A target minimum direct gap of 1.317 eV for Ga3InO6 (Cm), within 0.020 eV, is approached by varying the biaxial strain in the (010) plane, with each run computed using PBE in Quantum ESPRESSO. Runs could be performed at 0, +1.5, +3 and +4.5 % only.

At 0 %, a value of 1.694 eV is obtained. The value from the first run at an extreme setting was found to be too high, which left settings on one side only. +3 % was taken next and gave 1.470 eV. Linear estimation based on the last two runs gives a setting of about +5.0 %. The run at +4.5 %, the closest available, results in 1.329 eV. The target of 1.317 eV is thus met within the tolerance, and no further runs were required.